## Screening of films that contain thorium for a target minimum direct gap

To identify a crystal with a minimum direct gap of 1.840 eV (tolerance 0.200 eV) among 10 films that contain thorium, candidates were calculated sequentially with r2SCAN in the unnamed code.

Values of mean nearest-neighbour distance for each candidate, from earlier calculations, are listed below.

| candidate | crystal structure | film | mean nearest-neighbour distance (Å) |
|---|---|---|---|
| ThCl4(110) | I4_1/amd | 9.0 Å | 2.691 |
| ThBaTe4(110) | C2/m | 11.4 Å | 3.079 |
| ThTi2O6(010) | C2/m | 7.6 Å | 1.886 |
| ThSO(100) | P4/nmm | 5.9 Å | 2.474 |
| ThAgPO(100) | P4/nmm | 7.9 Å | 2.412 |
| Th2CeO6(001) | Immm | 17.5 Å | 2.338 |
| ThPdSn(110) | half-Heusler | 14.2 Å | 2.849 |
| ThNa2F6(10-10) | P-62m | 15.6 Å | 2.253 |
| ThGeO4(110) | I4_1/amd | 12.8 Å | 1.855 |
| ThSeO(100) | P4/nmm | 10.0 Å | 2.563 |

The selection uses a trend from earlier results for films that contain thorium: where the mean nearest-neighbour distance is larger, the minimum direct gap is mostly smaller. The search starts with ThAgPO(100), which gives 0.302 eV. Too low. Moving to a smaller mean nearest-neighbour distance, the next run is ThNa2F6(10-10) (mean nearest-neighbour distance 2.253 Å), with a result of 7.223 eV. A linear estimate from the last two results gives a mean nearest-neighbour distance of roughly 2.377 Å. The closest remaining candidate is Th2CeO6(001) (2.338 Å), with a result of 1.959 eV. The crystal therefore matches the target, and no further candidates are needed.